The task is to find which of 13 crystals that contain aluminium has a shear modulus of 75.3 GPa, within 2.0 GPa. The shear modulus is calculated for one candidate at a time, with MACE-MPA-0 in MACE 0.3.16.

The table below shows the formation energy for each candidate. These values come from earlier calculations.

| candidate | formation energy (eV/atom) |
|---|---|
| TiAl (P4/mmm) | −0.4150 |
| Al4CoPtRh2 (Cmmm) | −0.9282 |
| AlGa2In2N5 (R-3m) | −0.0925 |
| AlGaInN3 (P3m1) | −0.5633 |
| AlGa5Sb3As3 (P3m1) | −0.2440 |
| Sc2Al3In3O12 (R3) | −2.6829 |
| Al4Cu (R-3m) | −0.0469 |
| Al3CoCu3 (Imm2) | −0.2048 |
| Sr3Al2O6 (I4/mmm) | −3.0385 |
| CaZnAl8Co2 (Cmmm) | −0.3356 |
| AlGa2BAs4 (Pm) | −0.1545 |
| LaAl2C (P6_222) | −0.0234 |
| Al4CdCo (Pmma) | −0.1821 |

Earlier results for crystals that contain aluminium show a trend. Those with a higher formation energy mostly have a lower shear modulus. This guides the choice. The rule applies only to crystals that contain aluminium.

CaZnAl8Co2 is calculated first. Its shear modulus is 40.8 GPa.

The result is below the target. So a crystal with a lower formation energy comes next: Al4CoPtRh2, at −0.9282 eV/atom. It yields 76.0 GPa.

That is the crystal looked for. No further candidates are needed.